Calculations with vdW-DF-cx, performed in SIESTA 5.4.2, are used to determine the share of H replaced by I at which the volume per atom of LiH (rock salt) equals 7.9 Å³ to within 0.9 Å³. Calculations are available only at the following settings: 0, 25, 75 and 100 %.

The first run, at 100 %, gives 26.9 Å³. The first run used the extreme setting, and the value it gave is too high. Only settings on one side of the range remain, so 25 % is tried next. It gives 16.5 Å³. The direction of the last step was correct, but its size was insufficient. At 0 %, further along, the result is 8.3 Å³. This is within the tolerance around the target, and no further runs are needed. The search required three runs in total.